### A worked example: biaxial strain in the (100) plane and the in-plane stress of Pt2Se3S (Cm)

For Pt2Se3S (Cm), we look for the biaxial strain in the (100) plane that gives an in-plane stress of −3.12 GPa (within 0.30 GPa). Calculations with PBE+D3(BJ) in GPAW will tell us. We can only run the calculation at a fixed set of settings. These are -1.6, -0.8, +0.8 and +1.6 %.

We start at −0.8 %. The result is −1.61 GPa. Physics tells us that more stretching needs more tensile stress. The value is too high, so we step to −1.6 %. The result is −3.24 GPa. That is within the tolerance, so the search ends. Between the runs, interpolation places exactly −3.12 GPa near −1.541 %.